We looked for the biaxial strain in the (0001) plane at which the band gap of La2Te2S (R-3m) comes to 2.123 eV, allowing a tolerance of 0.030 eV. Each run used TASK in VASP 6.6.1. The geometries used here come from an earlier relaxation with HSE06+D3, not with the method that produced the tabulated values. Bear in mind that we can only look at -3, -1.5, 0, +1.5 and +3 %, since those are the settings for which runs can be done here.

A first calculation at -3 % yields 1.666 eV. The first run sat at one end of the available settings and its value came out too low. That leaves only the settings on one side, so the next run uses -1.5 %, which gives 1.877 eV. A straight-line estimate through the last two runs lands at about +0.2 %. Since 0 % is the nearest available setting, that was run next, giving 2.025 eV. A straight line through the last two runs reaches the target at about +1.0 %. The nearest available setting is +1.5 %, which gives 2.131 eV. That is close enough to the target of 2.123 eV, and the search ends.

The following table gathers the runs described above, listed in the sequence in which they were made.

| strain (%) | band gap (eV) |
|---|---|
| -3 | 1.666 |
| -1.5 | 1.877 |
| 0 | 2.025 |
| 1.5 | 2.131 |